Among 9 crystals of three elements, we look for one whose refractive index at 589 nm with excitons equals 1.52 to within 0.04. The refractive index at 589 nm with excitons is calculated with G0W0+BSE in VASP 6.6.1, one candidate after another. The starting point for these calculations was a set of structures already relaxed with HSE06.

Each candidate's energy of the first bright exciton is already available from earlier calculations, and the table below sets these values out.

| candidate | first bright exciton (eV) |
|---|---|
| NaNbO3 (cubic perovskite) | 3.7 |
| Li2SiF6 (P321) | 11.7 |
| ScBN2 (R3m) | 3.6 |
| KNbO3 (P4mm) | 3.3 |
| Zr3TiO8 (I-42m) | 5.0 |
| Li2SnF6 (P321) | 8.2 |
| TiSiO4 (P6_3mc) | 5.9 |
| NbAlO4 (C2/m) | 5.5 |
| SiPbO4 (F-43m) | 3.6 |

For crystals of three elements, earlier results suggest that the energy of the first bright exciton and the refractive index at 589 nm with excitons tend to move in opposite directions: a higher energy of the first bright exciton mostly comes with a lower refractive index at 589 nm with excitons. This helps us choose among the candidates. Our first choice is NbAlO4, for which we obtain 1.98. Since the result is too high, Li2SnF6 comes next. Its energy of the first bright exciton of 8.2 eV is higher. The calculation gives 1.42. To raise the result, a candidate with a lower energy of the first bright exciton is selected: TiSiO4 (P6_3mc) (5.9 eV), giving 1.60. At this point the search can go no further. The rule we have followed, together with what the calculations have shown, puts the energy of the first bright exciton of the wanted crystal somewhere between 5.9 eV and 8.2 eV, yet none of the remaining candidates lies there. Of everything computed in the three runs, the value for TiSiO4 (P6_3mc) came closest, at 1.60.